## Finding the pressure that gives SiC (zinc blende) a chosen mean nearest-neighbour distance

At what pressure does the mean nearest-neighbour distance of SiC (zinc blende) reach 1.8787 Å, within 0.0009 Å? We answer this with calculations using SevenNet-l3i5 in SevenNet. Only the following settings are available for runs: 0, 2, 4 and 6 GPa.

At 0 GPa, the starting point, the result is 1.8966 Å. Because pressure usually brings the atoms closer together, a result that is too high points toward 4 GPa. Running at 4 GPa, we obtain 1.8843 Å.

The linear estimate from the last two runs is about 5.8 GPa. The nearest setting we can use is 6 GPa, and it yields 1.8786 Å. Since this is within the tolerance, the search is finished after three runs.